Problem: which of the 9 crystals of space group R3m that contain sulfur has a density of 4.83 g/cm³, to within 0.06 g/cm³? The density is calculated with rVV10 in VASP, one candidate at a time. The table gives the known mean atomic mass of each candidate.

```
candidate  mean atomic mass (u)
GeS                        52.3
ZnS                        48.7
SnBiSbS4                   82.5
InBiS3                     84.0
InS                        73.4
InBi2SbS6                  84.7
WS2                        82.7
Ge4SeS3                    58.2
NbS2                       52.3
```

Among crystals of space group R3m that contain sulfur, a higher mean atomic mass has mostly gone with a higher density in earlier results, and we use this to choose.

Candidate 1 is Ge4SeS3, with a density of 4.26 g/cm³. Below target, so the next candidate has a higher mean atomic mass. This is SnBiSbS4, at 82.5 u, giving 5.29 g/cm³. The linear estimate for the mean atomic mass is about 71.6 u. The nearest candidate left is InS (73.4 u), giving 4.48 g/cm³. Conclusion: the search, which took three runs, did not turn up a suitable crystal. By the guiding rule and the values obtained, the mean atomic mass ought to lie between 73.4 u and 82.5 u. No untried candidate is in that range. The result nearest to it came from InS, at 4.48 g/cm³.